Screening of crystals of space group P3m1 for a chosen extinction coefficient at 589 nm

The task was to identify, among 8 crystals of space group P3m1, a crystal with an extinction coefficient at 589 nm of 0.148 ± 0.020. I calculated candidates one by one using r2SCAN in VASP. Earlier calculations provide the band gap for all candidates. I list them here.

```
candidate   band gap (eV)
Ba3AsPS8             1.73
ZnCuTe2              0.00
Rb2KNb3O9            2.90
Mg5HgSe2S4           1.65
ZnCuO2               0.00
ZnCuS2               0.00
Mg2HgAs2             0.22
Mg2ZnAs2             0.95
```

To choose among the candidates, I rely on earlier results for crystals of space group P3m1, which show that those with a larger band gap mostly have a lower extinction coefficient at 589 nm.

My first calculation was for Mg2ZnAs2. It gave 0.230. Since the value exceeds the target, I took Mg5HgSe2S4, whose band gap is larger at 1.65 eV. The result was 0.141. That matches the target of 0.148 within the tolerance, so this is the crystal I was after.